A crystal with a chosen minimum direct gap among crystals that contain germanium

Among 11 crystals that contain germanium, which one has a minimum direct gap of 5.5 eV to within 0.2 eV? I find out by calculating candidates one by one with HSE06, in VASP. Before these calculations I relaxed the crystal structures with a different method, rev-vdW-DF2.

The table below gives the known mean atomic mass of all candidates.

| candidate | structure | mean atomic mass (u) |
|---|---|---|
| GeBi2Se4 | R3m | 115.21 |
| YGe2SbTe5 | P3m1 | 110.44 |
| Ge4TeSe3 | P4mm | 81.88 |
| GeBiSbTe4 | C2/m | 130.54 |
| InGe2SbSe5 | P3m1 | 86.30 |
| Ge3SnTeSe3 | Pm | 87.64 |
| GeF2 | fluorite | 36.88 |
| CaGeCl4 | P4/nmm | 42.42 |
| ScGe2SbS5 | P3m1 | 52.48 |
| GeSiO3 | R-3 | 29.74 |
| Ge3SnSe4 | P2_1/m | 81.56 |

For crystals that contain germanium, earlier results show that a smaller minimum direct gap mostly comes with a higher mean atomic mass. This guides my choice among the candidates.

Beginning with Ge4TeSe3, I get 0.7 eV. That is too low, so I turn to a crystal with a lower mean atomic mass: GeF2, whose mean atomic mass is 36.88 u. It gives 5.4 eV. With this result the crystal matches the target, and I stop.